Among crystals of space group P3m1, a crystal with the right elastic constant C13

Among 8 crystals of space group P3m1, the search looks for one whose elastic constant C13 comes to 183 GPa, give or take 6 GPa, calculating candidates one by one with MACE-MPA-0 in MACE 0.3.16. Each candidate's volume per atom has been calculated before, and those values are collected below.

| candidate | volume per atom (Å³) |
|---|---|
| Al6Sb2As3P | 19.6 |
| ZrNb2VN4 | 10.7 |
| Hg2SeS | 29.1 |
| CdGeCO | 15.2 |
| HfNbCN | 11.6 |
| AgAuPd2Ge2 | 17.0 |
| NbCo3Ru2 | 13.3 |
| Co2NiRu | 11.8 |

Past results for crystals of space group P3m1 suggest that a larger volume per atom mostly comes with a lower elastic constant C13. The search leans on that tendency when picking candidates.

To start with, AgAuPd2Ge2 is calculated and gives 71 GPa. The result falls short, which calls for a crystal with a smaller volume per atom. The choice falls on ZrNb2VN4, at 10.7 Å³, and the calculation gives 190 GPa. Joining the last two results with a straight line points to a volume per atom of about 11.1 Å³. Among those still untried, HfNbCN (11.6 Å³) is nearest, and its result is 137 GPa. The search closes here with nothing found. The results so far, read together with the rule that guided each choice, place the wanted volume per atom between 10.7 Å³ and 11.6 Å³. No candidate left to try lies in that range, and the closest any result came was ZrNb2VN4's 190 GPa.